### Matching a required density across crystals that contain nitrogen

We sought to identify which of 11 crystals that contain nitrogen has a density of 8.381 g/cm³, to within 0.100 g/cm³, by calculating the density of one candidate at a time with PET-MAD-S 1.6 in UPET.

For each candidate the mean atomic mass is already available, and the values are listed below.

| candidate | mean atomic mass (u) |
|---|---|
| MgZrN2 (Ima2) | 35.9 |
| Ga4AsPN2 (I-42m) | 51.6 |
| YScGa2N4 (R-3m) | 41.2 |
| NbMoN2 (Cm) | 54.2 |
| TiMo3CN3 (P3m1) | 48.7 |
| ScVN2 (R-3m) | 31.0 |
| Nb3MoN4 (Pm-3m) | 53.8 |
| Tl3Se3N (R3m) | 123.4 |
| W4MoN5 (P-6m2) | 90.1 |
| Ga5InN6 (P4/mmm) | 45.6 |
| Ga5BAs2N4 (P3m1) | 47.1 |

Among crystals that contain nitrogen, earlier results show that a higher mean atomic mass generally goes with a higher density. This trend guided the choice of candidates.

1. ScVN2 was calculated first, with a density of 5.286 g/cm³.
2. To raise the value, a candidate with a higher mean atomic mass was selected. NbMoN2, with 54.2 u, gave 8.624 g/cm³.
3. Joining the last two results by a straight line gives a mean atomic mass of approximately 52.5 u for the target. The candidate nearest to this, Ga4AsPN2 (51.6 u), returned 5.366 g/cm³.
4. Since the value was too low, Nb3MoN4 was calculated next, its mean atomic mass of 53.8 u being higher. The result was 8.401 g/cm³.

As the value lies within the tolerance, this is the crystal sought, found after four runs.